Using GPAW 26.7.0 with WC, I determine at which biaxial strain in the (0001) plane the volume per atom of ZrAs (P6_3/mmc) is 20.376 Å³, to within 0.030 Å³. The protocol allows runs at -1, 0, +1 and +2 % and at no other settings.

The first run, at 0 %, gives 19.932 Å³. The last run left the value too low. Given that stretching a crystal usually gives it more volume, the next setting should be +1 %. With it I get 20.145 Å³. I estimate the target at about +2.1 % with a straight line through the previous two runs. Running at +2 %, the nearest setting, I obtain 20.361 Å³. With this the target is met, and I close the search after three runs.